Which thickness of a film with (001) faces gives TiSi2 (Fddd) a work function of 3.725 eV, within 0.006 eV, is determined here by calculations with PBEsol in GPAW. Runs could be performed at 6.4, 8.5, 10.6 and 12.8 Å and at no other settings.

To begin with, a run at 8.5 Å gives 3.775 eV.

With the result too high and no direction yet known, a second run is made at 12.8 Å, giving 3.721 eV. The result falls within the tolerance, which concluded the search.